This section locates the thickness of a film with (110) faces at which the calculated net spin moment per atom of AlFe (CsCl type) equals 0.616 μB, within 0.020 μB. All runs use PBE in VASP. The crystal structures were relaxed beforehand with PBEsol. Calculations are available only at 4, 6, 8 and 10.1 Å.

The search begins at 6 Å, with a result of 0.793 μB. Too high, but a single point leaves the direction open, so a second run follows at 10.1 Å. It yields 0.617 μB. The result is close enough to the target of 0.616 μB, so no further runs are needed.